From 13 crystals that contain cadmium, find one with an elastic constant C11 of 256.73 GPa, to within 8.00 GPa. Candidates are calculated singly with SevenNet-0 in SevenNet 0.13.0.

Known volumes per atom of the candidates, from earlier calculations, are listed below.

| candidate | volume per atom (Å³) |
|---|---|
| V3CdN (Pm-3m) | 12.683 |
| Cd2SeS (R-3m) | 22.280 |
| Al2Cd3O6 (R3m) | 12.967 |
| MgZn5Cd2Te8 (P3m1) | 31.780 |
| Cd2TeS (P3m1) | 31.114 |
| CsCdBr3 (cubic perovskite) | 35.438 |
| Li6Ga5Cd (P3m1) | 15.850 |
| Li2Cd2PN (R3m) | 16.118 |
| MgZnCd2O4 (R3m) | 14.606 |
| ScCd2Ru (Heusler) | 19.003 |
| HfCdN2 (P3m1) | 13.811 |
| Mg2ZnCd2Te5 (R3m) | 34.190 |
| Ti2MnCdO6 (R3) | 11.734 |

For crystals that contain cadmium, earlier results suggest that a larger volume per atom mostly comes with a lower elastic constant C11. The candidates are picked with this in mind.

Candidate one, Al2Cd3O6, has an elastic constant C11 of 130.36 GPa. The result lies below the target, so Ti2MnCdO6, whose volume per atom is smaller at 11.734 Å³, is tried. It gives 253.68 GPa. Match found. The search is complete after two runs.